The task: among 9 crystals of space group P4/nmm, find one with a density of 9.27 g/cm³, give or take 0.20 g/cm³. Each candidate is calculated separately with PBEsol, using the unnamed code. The table below gives the mean atomic mass of each candidate, which is known beforehand.

| candidate | mean atomic mass (u) |
|---|---|
| ZrAg | 99.5 |
| NaAlGe | 40.9 |
| TaWGe | 145.8 |
| NiRuGe | 77.5 |
| ZrWN | 96.4 |
| HfTiC2 | 62.6 |
| ZrTiN | 51.0 |
| NbAlC | 44.0 |
| VPdSi | 61.8 |

Among crystals of space group P4/nmm, a higher mean atomic mass has mostly gone with a higher density in earlier results, which tells us where to look.

We start with VPdSi, which gives 7.30 g/cm³. This is too low, so a crystal with a higher mean atomic mass is chosen next: NiRuGe, with a mean atomic mass of 77.5 u. It gives 10.02 g/cm³. A linear estimate from the last two results suggests a mean atomic mass of roughly 73.2 u. We take HfTiC2, whose mean atomic mass of 62.6 u is nearest, and get 9.33 g/cm³. So this crystal is the one we were looking for.